### Determination of the biaxial strain in the (001) plane that yields a prescribed density in WSiGe (Cm)

The biaxial strain in the (001) plane at which the density of WSiGe (Cm) reaches 10.63 g/cm³, within 0.03 g/cm³, is sought here by calculations with PBE in GPAW 26.7.0. The settings considered here are restricted to -1, 0, +1 and +2 %.

Starting at 0 %, the calculation gives 10.81 g/cm³.

It is known that stretching a crystal usually lowers its density. With the current value too high, the calculation was therefore repeated at +2 %, which yielded 10.48 g/cm³.

From a straight line through the two most recent results, the target is expected at about +1.1 %. The run is made at +1 %, the nearest available setting, and gives 10.64 g/cm³.

The target is thus reached within the tolerance, and the search was completed after three runs.